The task was to find the strain along [010] under uniaxial stress at which the uniaxial stress of AlCuSb4Te8 (C2/m) reached 0.681 GPa, within 0.090 GPa. This was determined with rev-vdW-DF2 calculations in VASP. Runs were possible only at -2, -1, +1 and +2 %.

Run one was done at -2 % and gave -1.040 GPa.

The last result was too low. The next setting, +1 %, was chosen on the side indicated by the fact that more stretching needs more tensile stress. It gave 0.492 GPa.

The result moved toward the target without reaching it. The search continued to +2 %, which gave 0.918 GPa.

No setting met the tolerance. The target of 0.681 GPa lay between the results for the neighbouring settings +1 % and +2 %, but neither result was close enough. The closest was +1 %, with 0.492 GPa. Linear interpolation between the two put the target at about +1.4 %.